Matching a chosen minimum direct gap within crystals that contain calcium

This search goes through 11 crystals that contain calcium one at a time, calculating the minimum direct gap with G0W0@PBE in VASP, until one reaches 2.96 eV within 0.20 eV. The geometries used here come from an earlier relaxation with r2SCAN. The mean atomic mass of every candidate is already known and is listed below.

```
candidate	structure	mean atomic mass (u)
CaHfAl2O6	R32	36.9
BaCaTi2O6	Pmm2	36.9
CaTiO3	cubic perovskite	27.2
CaCd2As2	P-3m1	82.9
Ca2Ge	antifluorite	50.9
Ba2CaMoO6	Fm-3m	50.7
CaO	rock salt	28.0
CaZn2O3	I-4m2	36.5
Ca3SiSe	P3m1	45.5
CaTi2PbO6	P4/mmm	43.9
CaF2	Pmc2_1	26.0
```

As a guide: in earlier results for crystals that contain calcium, a higher mean atomic mass usually came with a smaller minimum direct gap. Starting with CaTiO3: 3.88 eV. Above target, hence a candidate with a higher mean atomic mass: CaZn2O3, with 36.5 u, giving 2.84 eV. This crystal is the one sought, and the search ends.